Selection of crystals that contain tin by maximum zone-centre phonon frequency without LO shift

Which of 11 crystals that contain tin has a maximum zone-centre phonon frequency without LO shift of 1264.62 cm⁻¹, within 50.00 cm⁻¹? The maximum zone-centre phonon frequency without LO shift is calculated for one candidate at a time with PET-OMAD-S in UPET 0.3.1. The volume per atom of each candidate, known from earlier calculations, is listed below.

```
candidate           volume per atom (Å³)
SnCN2 (Ima2)                       10.68
WSnH2O6 (R-3)                       8.87
Ge2Sn3C (I-4m2)                    23.75
Si5Sn3 (Pmm2)                      24.86
In3Au2Sn (R3m)                     23.63
Ag3PdSn4 (P2/m)                    21.72
GeSn (zinc blende)                 28.51
Sn2Pb3Te4Se (I4mm)                 31.53
HfSn5N8 (F-43m)                    13.18
HfSi2SnC2 (Imm2)                   14.68
Sn3N4 (P6_3)                       16.57
```

The choice is guided by earlier results for crystals that contain tin, in which the maximum zone-centre phonon frequency without LO shift is mostly lower where the volume per atom is larger.

1. Calculation begins with HfSi2SnC2, whose maximum zone-centre phonon frequency without LO shift is 851.13 cm⁻¹.
2. To raise the result, WSnH2O6, with a smaller volume per atom of 8.87 Å³, is calculated next: 1324.84 cm⁻¹.
3. From the last two results, a linear estimate gives a volume per atom of about 9.61 Å³. The closest candidate left is SnCN2 (10.68 Å³), which gives 1259.71 cm⁻¹.

This crystal is therefore the one sought, and the search ends.